Among 10 crystals of three elements, we look for one with a mean nearest-neighbour distance of 2.30 Å, to within 0.03 Å. Calculations use PBE in Quantum ESPRESSO, one candidate per run.

The mean atomic masses of all candidates are available beforehand and listed here:

| candidate | structure | mean atomic mass (u) |
|---|---|---|
| InNi2Sn | Heusler | 87.73 |
| MgZn7O8 | R3m | 38.12 |
| SrSnS3 | R3m | 60.50 |
| Mg3ZnO4 | P3m1 | 25.29 |
| ScInN2 | R-3m | 46.95 |
| Al2CoIr | Heusler | 76.28 |
| TaMnN2 | P-6m2 | 65.98 |
| NiPdAs | P-62m | 80.01 |
| Mn3CrGe4 | R3 | 63.42 |
| TaBiO4 | Cmmm | 75.65 |

Earlier results for crystals of three elements point to a trend. A higher mean atomic mass mostly comes with a larger mean nearest-neighbour distance, so we pick candidates accordingly. Candidate one: NiPdAs. Result: 2.52 Å. The value is above the target. A lower mean atomic mass is therefore sought, and Mn3CrGe4 (63.42 u) is calculated next, giving 2.42 Å. A linear estimate based on the last two results gives a mean atomic mass of about 43.51 u. The closest remaining candidate, ScInN2 with 46.95 u, gives 2.28 Å. The result is close enough to 2.30 Å, so we have found the crystal we were after.